# Screening crystals that contain zirconium by transverse speed of sound

Which of the 13 crystals that contain zirconium has a transverse speed of sound of 3.626 km/s, within 0.100 km/s, is found by calculating candidates in turn with PBEsol in Quantum ESPRESSO.

Previous calculations provide the mean nearest-neighbour distance of all candidates. They are collected in the following table.

```
candidate,structure,mean nearest-neighbour distance (Å)
ZrNbCN,P4/mmm,2.24
ZrVC2,R3m,1.97
Zr3HfCN3,Pm-3m,2.28
Zr2AlB6,R-3m,2.00
Sc2ZrB6,R-3m,2.04
ZrHfSi2O8,I-4m2,1.71
ZrTe,WC type,2.90
ZrAlAu,half-Heusler,2.71
ZrRuTe,half-Heusler,2.71
Zr4CN3,Pm-3m,2.29
ZrO2,P2_1/c,2.08
BaZrO3,I4/mcm,2.25
ZrSiSe,P4/nmm,2.67
```

In earlier results for crystals that contain zirconium, the mean nearest-neighbour distance and the transverse speed of sound mostly move in opposite directions: a larger mean nearest-neighbour distance, a lower transverse speed of sound. This trend guides the search among the candidates.

The first candidate is ZrO2. Its transverse speed of sound comes out at 3.941 km/s. To lower the result, ZrNbCN is taken next, with a larger mean nearest-neighbour distance of 2.24 Å. It gives 4.942 km/s. ZrNbCN breaks the rule of thumb: its result is further from the target. Other factors than the mean nearest-neighbour distance matter here. The search continues. Since the value exceeds the target, we move to a larger mean nearest-neighbour distance and take ZrSiSe, whose mean nearest-neighbour distance is 2.67 Å. The result is 3.664 km/s. The result is within the tolerance, so this is the crystal that was looked for.